Determination of the strain along [111] under uniaxial stress at which HfN (rock salt) attains a target mean nearest-neighbour distance

The question addressed was at which strain along [111] under uniaxial stress the mean nearest-neighbour distance of HfN (rock salt) attains 2.251 Å, within 0.001 Å. It was answered by WC calculations performed with Quantum ESPRESSO. No runs can be carried out except at -1.2, 0, +1.2 and +2.4 %.

The first run, at +1.2 %, gave 2.258 Å. A value that is too high has been obtained up to this point. Since stretching a crystal usually moves its atoms apart, the setting −1.2 % is selected next, and the result is 2.251 Å. This lies within the tolerance, and the search is ended.